I want to find the strain along [100] under uniaxial stress at which MnFe3 (Pmma) has a volume per atom of 10.767 Å³, within 0.010 Å³. For this, I run PBEsol calculations in the unnamed code. My calculations are restricted to the settings 0, +1.5, +3 and +4.5 %, so I cannot evaluate any value in between.

Run 1 is at +3 %. It gives 10.910 Å³. The result so far is too high. Since stretching a crystal usually gives it more volume, I move to +1.5 %, which gives 10.832 Å³. From a straight line through the last two results, I expect the target near +0.2 %. At 0 %, the nearest setting I can use, the result is 10.764 Å³. This is within the tolerance, so I stop here.

I list the complete sequence of runs below, in the order in which I performed them.

| strain (%) | volume per atom (Å³) |
|---|---|
| 3 | 10.910 |
| 1.5 | 10.832 |
| 0 | 10.764 |